Calculations with PBE+D3(BJ) in VASP determine the biaxial strain in the (0001) plane at which the volume per atom of Ga3In9TeSe6S5 (P31m) comes to 27.2 Å³, within 0.1 Å³. The available settings are limited to -3, -2, -1 and 0 %.

The search starts at 0 %, which gives 27.6 Å³. It is known that stretching a crystal usually gives it more volume. The value so far being too high, -2 % was chosen next and gave 26.8 Å³.

A linear estimate from the last two results puts the target near -1.0 %. The closest setting is -1 %, which gives 27.2 Å³. The target of 27.2 Å³ is met within the tolerance, and the search is complete.